## W3MoO12 (I4mm): setting transverse strain by strain along [100] under uniaxial stress

This search looks for the strain along [100] under uniaxial stress at which the transverse strain of W3MoO12 (I4mm) comes to -0.40 %, to within 0.05 %. HSE06 calculations, run in VASP. We can compute at -2.4, -1.2, +1.2 and +2.4 %, and at no setting in between.

Run 1: -2.4 %, result 0.81 %.
As a crystal that is stretched in one direction usually shrinks across it, a value that is too high calls for a step toward +1.2 %. That run gives -0.27 %.
Continuing past the last setting, +2.4 % gives -0.50 %.
The search ends without a match. The target of -0.40 % falls between the results for +1.2 % and +2.4 %, two neighbouring settings, and both miss the tolerance. +2.4 % comes closest, with -0.50 %. Linear interpolation puts the target near +1.9 %.